## Determination of the pressure that gives TaNbO4 (Pmn2_1) a specified lattice parameter c

Calculations with MACE-MPA-0 in MACE 0.3.16 are used to find the pressure at which the lattice parameter c of TaNbO4 (Pmn2_1) comes to 4.891 Å, to within 0.020 Å. Calculations are available only at 0, 5, 10 and 20 GPa.

A first calculation at 0 GPa yields 4.947 Å.

So far the result is too high. It is known that pressure usually shortens the lattice parameters. The search therefore moves to 10 GPa, and the result there is 4.801 Å.

A straight line through the two most recent results suggests the target near 3.8 GPa. The closest available setting is at 5 GPa, and there the value is 4.886 Å.

This satisfies the tolerance. The search therefore ends, having required three runs in total.